# Search among crystals that contain nitrogen for a given electronic permittivity

Target electronic permittivity: 6.06, within 0.05. Candidates: 8 crystals that contain nitrogen. Calculated one by one, r2SCAN, the unnamed code. Note on geometry. Relaxed earlier with PBE, a different method. Each candidate already has a calculated minimum direct gap. The values are below.

<table>
<tr><th>candidate</th><th>structure</th><th>minimum direct gap (eV)</th></tr>
<tr><td>Zr3Si3N8</td><td>Imm2</td><td>1.6</td></tr>
<tr><td>Si2GeN4</td><td>Pm</td><td>4.1</td></tr>
<tr><td>Sc3AlGa2N6</td><td>Cm</td><td>2.9</td></tr>
<tr><td>GaAlN2</td><td>P3m1</td><td>2.9</td></tr>
<tr><td>ScGa5N6</td><td>P3m1</td><td>2.3</td></tr>
<tr><td>SiGe5N8</td><td>Pm</td><td>2.7</td></tr>
<tr><td>ScAlIn2N4</td><td>Cm</td><td>1.5</td></tr>
<tr><td>InAlN2</td><td>Cm</td><td>1.5</td></tr>
</table>

Earlier results on crystals that contain nitrogen: as the minimum direct gap rises, the electronic permittivity mostly falls. A larger minimum direct gap usually means a lower electronic permittivity. This guides which candidate to try.

Run 1 is GaAlN2. Its electronic permittivity comes out at 4.85. Under target, so smaller minimum direct gap next. Candidate ScAlIn2N4, minimum direct gap 1.5 eV. Result: 6.07. That matches the target of 6.06. This is the crystal we looked for.